Dependence of the volume per atom of MgCu2SiO4 (P-3m1) on the pressure

To determine the pressure at which MgCu2SiO4 (P-3m1) attains a volume per atom of 10.45 Å³, within 0.02 Å³, a series of MACE-MPA-0 calculations was carried out in MACE. Calculations are available only at 0, 2, 4 and 6 GPa, so the search is confined to these settings.

At 0 GPa, the initial run yields 10.88 Å³. It is known that pressure lowers the volume per atom. As the result so far was too high, the search continued with 2 GPa, yielding 10.72 Å³. Drawing a straight line through the last two points suggests a setting of about 5.4 GPa. The calculation at 6 GPa, the nearest possible value, gives 10.44 Å³. This is close enough to the target of 10.45 Å³, and the search ended after three runs.